# Screening crystals that contain lead for a target effective electron mass

The question is which of 13 crystals that contain lead has an effective electron mass of 0.316 mₑ, within 0.020 mₑ. The effective electron mass is calculated with PBE in the unnamed code, one candidate after the other.

For each candidate, the minimum direct gap is known from earlier calculations. The table shows these values.

```
candidate	minimum direct gap (eV)
PbGeO3 (R32)	1.014
SiGe2Pb3C6 (P31m)	0.344
Pb6TeSe4S (P-6m2)	0.890
Ba4Zr5PbO15 (Cmmm)	3.389
Cd4Pb2TeS5 (P3m1)	1.078
Si4GePbN8 (Pm)	1.560
WPb3BrClO5 (Cmcm)	2.674
BaSrTiPbO6 (Pmm2)	1.526
Si3PbO8 (Cmmm)	1.530
GePb4Te2Se3 (Cm)	0.485
Cd2Pb3Te3Se2 (Cm)	1.267
PbP2H5CI3 (Amm2)	1.281
HgPbS2 (P3m1)	0.798
```

Among crystals that contain lead, a larger minimum direct gap mostly goes with a larger effective electron mass. Earlier results show this, and the search uses it.

Candidate 1 is WPb3BrClO5, with a result of 1.704 mₑ. Above the target, so we move to a smaller minimum direct gap. GePb4Te2Se3 has 0.485 eV and gives 0.180 mₑ. The last two results give a linear estimate: a minimum direct gap of about 0.680 eV. Of the candidates left, HgPbS2 is closest, at 0.798 eV. It gives 0.180 mₑ. Below the target, so we move to a larger minimum direct gap. PbGeO3 has 1.014 eV and gives 0.577 mₑ. A straight line through the last two results puts the target at a minimum direct gap of about 0.872 eV. Among those left, Pb6TeSe4S comes nearest (0.890 eV). It gives 0.252 mₑ. The search ends without a match. Based on the results so far and the search rule, the wanted crystal should have a minimum direct gap between 0.890 eV and 1.014 eV. No untried candidate has a minimum direct gap in that range. The closest result was for Pb6TeSe4S, with 0.252 mₑ.